Finding the strain along [1-100] under uniaxial stress that gives Ti2O3 (R-3c) a specified volume per atom

The task is to find the strain along [1-100] under uniaxial stress at which the volume per atom of Ti2O3 (R-3c) reaches 10.295 Å³, within 0.007 Å³. This is answered by calculations with PBEsol in VASP 6.6.1. Calculations can be carried out only at the following settings: -1.5, 0, +1.5 and +3 %.

The first run, at 0 %, gives 10.201 Å³. It is known that stretching a crystal usually gives it more volume. As the value so far is too low, the next setting lies on the side this indicates, and the run at +1.5 % gives 10.249 Å³. A straight line through the last two runs reaches the target at about +2.9 %. The nearest available setting is +3 %, which gives 10.297 Å³. This result is acceptable within the tolerance, which ends the search.